For CrGeTe3 (R-3), the strain normal to the plane is to be brought to -2.5 %, within 0.2 %, by varying the biaxial strain in the (0001) plane. Calculations with PBE+D3(BJ) in GPAW supply the values. Calculations are available only at -2, -1, +1 and +2 %.

The search begins at +1 %, which gives -1.5 %. The value so far is too high. Since a crystal that is stretched in a plane usually gets thinner across it, the next setting is +2 %. It gives -2.5 %. With the target at -2.5 %, the result falls within the tolerance. The search therefore stops.